Ba4NbInO8 (C2/m): finding the pressure that gives the wanted effective hole mass

Our target is an effective hole mass of 1.558 mₑ for Ba4NbInO8 (C2/m), within 0.020 mₑ. We vary the pressure and calculate each setting with GLLB-SC in GPAW 26.7.0. These calculations start from structures that we relax beforehand with r2SCAN. At present the workflow accepts just the settings 0, 3, 6 and 12 GPa.

Our first run uses 0 GPa and returns 1.901 mₑ. At the outermost setting the first run gives a value that is too high. The remaining candidates all lie on one side, and the next run, with 3 GPa, gives 1.780 mₑ. A straight line through the last two runs reaches the target at about 8.5 GPa. The nearest available setting is 6 GPa, and it gives 1.774 mₑ. The change goes the right way but does not reach the target yet. A run further on, at 12 GPa, gives 1.568 mₑ. The result matches 1.558 mₑ within the tolerance, and the search stops after four runs.